## Which biaxial strain in the (001) plane gives GaInP2 (P-4m2) the wanted band gap

This entry tracks a search over biaxial strain in the (001) plane for GaInP2 (P-4m2). The target is a band gap of 0.84 eV within 0.01 eV, and each run uses PBEsol in VASP 6.6.1. Of all possible settings, only -1.5, 0, +1.5 and +3 % can be used in a run.

Starting point 0 % yields 0.91 eV. The value lies above the target. Since one run cannot tell which direction helps, a second is made at -1.5 %, with 0.96 eV.

The target should fall at about +2.1 %, going by a straight line through the last two runs. +1.5 % is the nearest available choice and gives 0.84 eV. +1.5 % gives 0.84 eV, which meets the target of 0.84 eV. That ends the search, after three runs.